Among 10 crystals that contain mercury, we look for one with an effective hole mass of 0.85 mₑ within 0.06 mₑ, calculating candidates one at a time with PBEsol in VASP.

The minimum direct gap of each candidate, known from earlier calculations, is listed below.

| candidate | minimum direct gap (eV) |
|---|---|
| TiHgB2O6 (R-3) | 2.453 |
| LiHgPO4 (Pnma) | 1.566 |
| TiHgO3 (Imma) | 1.316 |
| Li2HgSiTeSe3 (Cm) | 1.029 |
| Cd5HgSeS5 (P3m1) | 0.408 |
| BaHg2Si2S7 (Pc) | 1.860 |
| Mg2ZnHgSe4 (Cm) | 0.926 |
| Cd4HgS5 (Cm) | 0.647 |
| ZnCdHgS3 (Imm2) | 0.597 |
| CsYHgSe3 (Cmcm) | 1.361 |

Previous results for crystals that contain mercury link a larger minimum direct gap mostly to a larger effective hole mass, and the choice is based on this. First, LiHgPO4 is calculated, giving 1.76 mₑ. A smaller minimum direct gap should lower the result, so Cd4HgS5 (0.647 eV) is calculated next, giving 0.21 mₑ. The straight line through the last two results reaches the target near a minimum direct gap of 1.026 eV. The nearest candidate left is Li2HgSiTeSe3 (1.029 eV), with 0.84 mₑ. The search therefore ends here, with this crystal as the one sought.